# Sifting through crystals that contain zinc in pursuit of a given formation energy

Which of 10 crystals that contain zinc has a formation energy of −0.6452 eV/atom, to within 0.0300 eV/atom? To find out, the formation energy is calculated for one candidate at a time with PET-OMat-S in UPET.

Here are the candidates alongside their volume per atom, as found in earlier calculations.

| candidate | structure | volume per atom (Å³) |
|---|---|---|
| MnZnS2 | P-3m1 | 17.2 |
| ZnCo | CsCl type | 11.9 |
| V2Zn5Al | C222 | 14.7 |
| ZnSnS2 | R-3m | 20.6 |
| ZnHg3S4 | P-43m | 25.1 |
| La2ZnCu2Sn | Pc | 23.2 |
| ZnBeTeS | Cm | 21.2 |
| ZnCdSe2 | R3m | 26.7 |
| Mg3Zn2CdTe6 | P3m1 | 33.2 |
| Zn2TeSe | P-6m2 | 21.8 |

Previous results for crystals that contain zinc suggest a useful rule: where the volume per atom is larger, the formation energy is mostly lower. The search makes use of this. For MnZnS2, the first crystal calculated, the formation energy is −0.5087 eV/atom. To bring the value down, the next choice has a larger volume per atom: ZnSnS2, at 20.6 Å³, giving −0.4203 eV/atom. The result for ZnSnS2 moved away from the target, against the rule of thumb, so the volume per atom is not all that counts. The search goes on. Since the value is above the target, a crystal with a larger volume per atom comes next. ZnHg3S4, whose volume per atom is 25.1 Å³, yields −0.2858 eV/atom. Here the rule of thumb fails: the value for ZnHg3S4 moves away from the target, so the volume per atom cannot be all that matters. The search carries on. To bring the value down, the next choice has a larger volume per atom: Mg3Zn2CdTe6, at 33.2 Å³, giving −0.6602 eV/atom. This is the crystal being sought, so the search ends here.